Here the strain along [0001] under uniaxial stress is varied until the Fermi velocity of MoN (NiAs type) lies within 0.010 ×10⁵ m/s of 7.061 ×10⁵ m/s. Every run uses LDA and the program CP2K. Only the settings 0, +0.75, +1.5 and +2.25 % can be computed. Intermediate values are not available.

The opening run is made at 0 %, and it returns 7.206 ×10⁵ m/s. The opening run, at an extreme setting, gave too high a value. That leaves settings on a single side. Next is +0.75 %, with a result of 7.143 ×10⁵ m/s.

Drawing a straight line through the two most recent results, we expect the target near +1.73 %. We therefore run at +1.5 %, the closest setting to hand, and obtain 7.058 ×10⁵ m/s. This is within the tolerance, so the search stops here.